We want the biaxial strain in the (001) plane at which NaZnAs (P4/nmm) has a minimum optical phonon frequency of 46.95 cm⁻¹, to within 0.90 cm⁻¹, and we find it with PBE calculations in VASP 6.6.1. Results can be obtained for 0, +0.75, +1.5 and +2.25 % and nothing in between.

We start at 0 % and get 57.15 cm⁻¹.

The opening run sat at one end of the range of settings, and its value was too high. With only one direction left to explore, we move to +1.5 %, which produces 47.28 cm⁻¹.

With this result inside the tolerance, the search is complete after two runs.